### Ti (hcp): steering its density with the share of Ti replaced by Ag

Which share of Ti replaced by Ag brings the density of Ti (hcp) to 5.8 g/cm³, give or take 0.3 g/cm³? Runs with PBE in VASP settle it. The available runs cover 0, 25, 50, 75 and 100 % and nothing in between.

The first run, at 100 %, gives 10.0 g/cm³. An extreme setting was tried first, and the result was too high. The settings on the far side of it do not exist, so the search turns to 50 %. This run gives 7.5 g/cm³. Treating the change between the last two runs as linear, we expect the target near 16 %. The run at 25 %, the nearest available, gives 6.0 g/cm³. This result falls inside the tolerance, and the search stops here.